This brief records a search for the biaxial strain in the (0001) plane that brings the volume per atom of In3AsP2 (P3m1) to 27.52 Å³, to within 0.05 Å³, using GFN1-xTB as implemented in tblite 0.8.0. The admissible settings are limited to -1.5, -0.75, 0, +0.75 and +1.5 %.

The first run, at -1.5 %, gives 26.56 Å³. At this stage the result is too low. It is known that stretching a crystal usually gives it more volume. The search therefore moves to 0 %, where the value is 27.03 Å³.

On a linear estimate from the last two runs, about +1.56 % is required. The run at +1.5 %, closest to this, gives 27.49 Å³. This lies within the tolerance, and the search ends here.